Our aim was to tune the pressure until the mean nearest-neighbour distance of SrY2TiO6 (R32) came within 0.001 Å of 2.041 Å. All runs were done in MACE 0.3.16 with MACE-MPA-0. Our choice was restricted to the settings we could actually run, which were 0, 2, 4 and 8 GPa.

At 0 GPa, the result is 2.046 Å. So far the value is too high. We know that pressure usually brings the atoms closer together, so the next step was 2 GPa, which gave 2.041 Å. We stopped here, since this result is within the tolerance. In total the search took two runs.